The aim is to find the biaxial strain in the (001) plane at which the volume per atom of Li6HS2I (C2) reaches 17.540 Å³, within 0.050 Å³. Calculations with PBEsol in GPAW answer this. Each calculation must use one of the settings -3, -1.5, 0, +1.5 and +3 %. Settings outside this list are not available.

Starting at 0 %, the calculation returns 18.051 Å³. It is known that stretching a crystal usually gives it more volume. With the current value too high, this fixes the side on which the next setting lies. The run at -3 % gave 17.554 Å³. The target of 17.540 Å³ is met at -3 %, where the result is 17.554 Å³.